Target: a Drude plasma energy of 8.32 eV for AlRu (CsCl type), to within 0.01 eV, by varying the pressure. Calculations were done with r2SCAN in the unnamed plane-wave code. The settings open to us are limited to 0, 2.5, 5 and 10 GPa.

Starting at 0 GPa, we obtain 8.04 eV. Starting from an extreme setting gave a value below the target. That leaves only the settings on one side, and 2.5 GPa comes next, at 8.11 eV.

From the last two runs, a linear estimate gives roughly 10.0 GPa. The run at 10 GPa, the closest available, yields 8.32 eV. This is close enough to 8.32 eV, and the search ends after three runs.